### Screening crystals that contain germanium for a required band gap

Using PBE+D3 in Quantum ESPRESSO, we calculate the band gap of 8 crystals that contain germanium one by one until we find a value within 0.070 eV of 3.286 eV. Earlier calculations give the following values of mean nearest-neighbour distance for the candidates:

| candidate | structure | mean nearest-neighbour distance (Å) |
|---|---|---|
| GeO2 | P3_121 | 1.76 |
| GeO2 | fluorite | 2.08 |
| Ge2CO2 | I-4m2 | 1.85 |
| GeO2 | I4_1/amd | 1.88 |
| Na2ZnGeO4 | C222_1 | 1.92 |
| GeSiC2 | P-4m2 | 1.92 |
| GeO2 | rutile | 1.90 |
| GeS2 | P4_2/nmc | 2.26 |

Among crystals that contain germanium, a larger mean nearest-neighbour distance has mostly gone with a smaller band gap in earlier results, and this guides which candidate to try next.

1. Run 1: Na2ZnGeO4, giving 2.671 eV.
2. That is below the target, so the next candidate should have a smaller mean nearest-neighbour distance: Ge2CO2, whose mean nearest-neighbour distance is 1.85 Å. It gives 1.450 eV.
3. The rule of thumb failed for Ge2CO2, whose result moved away from the target. Mean nearest-neighbour distance is only part of the picture, and the search goes on. Since the value is too low, the next choice is GeO2 (P3_121), whose mean nearest-neighbour distance of 1.76 Å is smaller. It yields 3.312 eV.

That result is within the tolerance, so this crystal is the one sought.